# Finding the share of Cu replaced by Al that gives Cu (fcc) a chosen bulk modulus

The aim is to find the share of Cu replaced by Al at which Cu (fcc) has a bulk modulus of 136 GPa, within 4 GPa. The runs use PET-OMAD-S in UPET. Runs can be made at 0, 25, 75 and 100 % only.

At 75 %, the first result is 85 GPa.

This lies below the target. To find the direction, a run at 25 % follows. It yields 137 GPa.

This is close enough to the target. The search took two runs in all.